## A screen of crystals of space group P2_1/c by mean nearest-neighbour distance

Here the question is which of 11 crystals of space group P2_1/c gives a mean nearest-neighbour distance of 1.611 Å. A deviation of 0.050 Å is allowed. The mean nearest-neighbour distance is calculated candidate by candidate, using HSE06+D3 in VASP.

Each candidate comes with a known mean atomic mass. The values are listed here.

```
candidate  mean atomic mass (u)
HC5SIO                    26.22
C5Br4                     42.19
H2C4SN                    12.02
H3C5                       7.88
H3CF                       6.81
HgH6C2                    25.63
SiTe2                     94.43
SnS2                      60.94
HC2                        8.34
C5Cl4                     22.43
GeSe2                     76.86
```

The choice is guided by earlier results. In crystals of space group P2_1/c, the mean atomic mass and the mean nearest-neighbour distance mostly rise together. A higher mean atomic mass points to a larger mean nearest-neighbour distance. Start with HC5SIO. The calculation gives 1.389 Å. This lies below the target. A higher mean atomic mass should help. C5Br4 is taken next, with a mean atomic mass of 42.19 u. The result is 1.605 Å. C5Br4 reaches 1.605 Å, close enough to 1.611 Å. It took two runs to find it.